The question is at which pressure the mean nearest-neighbour distance of NaAuC2N2 (R-3) comes to 1.494 Å, within 0.002 Å. The runs use r2SCAN in VASP. The choice of setting is limited to 0, 2.5, 5, 7.5 and 10 GPa.

The first run, at 0 GPa, gives 1.524 Å. The value so far is too high. Since pressure usually brings the atoms closer together, the next setting is 2.5 GPa. It gives 1.510 Å. A straight line through the last two runs reaches the target at about 5.4 GPa. The nearest available setting is 5 GPa. It gives 1.501 Å. The last two runs define a straight line. It meets the target near 6.9 GPa. The closest setting is 7.5 GPa, which gives 1.495 Å. This is within the tolerance. The search ends.